We look for the share of Fe replaced by Co at which Fe (bcc) has a density of 8.43 g/cm³, within 0.05 g/cm³. The runs use MACE-MPA-0 in MACE. Calculations exist for 0, 25, 50, 75 and 100 % and for no other settings.

The first run, at 100 %, gives 8.82 g/cm³. The first run used an end setting and gave a value that was too high. Only settings on one side remain. The next is 75 %, which gives 8.46 g/cm³. That matches 8.43 g/cm³ within the tolerance, and the search is done.